Which of these 12 crystals that contain germanium has a minimum direct gap of 3.8 eV, within 0.1 eV? The minimum direct gap is calculated with LDA in SIESTA 5.4.2, one candidate at a time.

Earlier calculations give the mean nearest-neighbour distance of each candidate, listed below.

| candidate | structure | mean nearest-neighbour distance (Å) |
|---|---|---|
| GeSiC2 | P-4m2 | 1.910 |
| Si3Ge2 | Imm2 | 2.375 |
| Si3Ge3N8 | Pm | 1.765 |
| Ba2HfGeO6 | P4/mmm | 2.126 |
| Cu2HgGeS4 | I-42m | 2.293 |
| Ge2Bi2Se5 | P-3m1 | 2.828 |
| GeSnO4 | I4_1/a | 1.847 |
| GeSb2Te3Se | R3m | 2.917 |
| Mg2SiGeN4 | Pc | 1.837 |
| GeSn6C5 | P31m | 2.216 |
| Ge2TeS | R3m | 2.720 |
| Zr2SiGeO8 | I-4m2 | 1.758 |

The choice is guided by earlier results for crystals that contain germanium, where the minimum direct gap is mostly smaller when the mean nearest-neighbour distance is larger.

We start with Ge2TeS, which gives 0.3 eV.

Too low. We move to a smaller mean nearest-neighbour distance and try Mg2SiGeN4 (1.837 Å), which gives 3.8 eV.

This is the crystal the search was after, found after two runs.